### Exercise: screening sheets that contain bromine for a target work function

Problem: which of 9 sheets that contain bromine has a work function of 5.128 eV, within 0.040 eV? We calculate the work function one candidate at a time, with LDA in CP2K 2026.2.

We already know the mean nearest-neighbour distance for every candidate from earlier calculations. They are collected in the following table.

\begin{tabular}{lrr}
\hline
candidate & form & mean nearest-neighbour distance (Å) \\
\hline
LaBr2 & 2 layers & 2.999 \\
ZrTiSb2Br2 & single layer & 2.668 \\
ZrTiAs2Br2 & single layer & 2.543 \\
TiBrO & 2 layers & 2.178 \\
ZrTiBr2 & parallel, Br over Br & 2.652 \\
NiSBr & single layer & 2.265 \\
ZrTiBi2Br2 & single layer & 2.698 \\
ZrTiP2Br2 & single layer & 2.474 \\
CoSBr & single layer & 2.251 \\
\hline
\end{tabular}

Earlier results for sheets that contain bromine show a trend. Those with a larger mean nearest-neighbour distance mostly have a smaller work function. We use this to guide the choice. A first calculation for ZrTiBi2Br2 yields a work function of 4.726 eV. We are below the target. We therefore move to a smaller mean nearest-neighbour distance. The candidate ZrTiP2Br2 has 2.474 Å and gives 5.351 eV. We draw a straight line through the last two results. It reaches the target near a mean nearest-neighbour distance of 2.554 Å. The closest candidate left is ZrTiAs2Br2 (2.543 Å), which gives 5.117 eV. The tolerance is met. We have found the crystal after three runs.